Question: at what biaxial strain in the (001) plane is the density of Ti3Cu4 (I4/mmm) equal to 6.892 g/cm³, within 0.020 g/cm³? Method: PET-OMat-S calculations with UPET 0.3.1. The choice is limited to -2.4, -1.2, 0, +1.2 and +2.4 %, the only settings at which runs can be made.

At 0 %, the first result is 6.759 g/cm³. The value is too low. Since stretching a crystal usually lowers its density, the next setting to try is −2.4 %, which gives 6.905 g/cm³. The result is within the tolerance, so no more runs are needed. The search took two runs.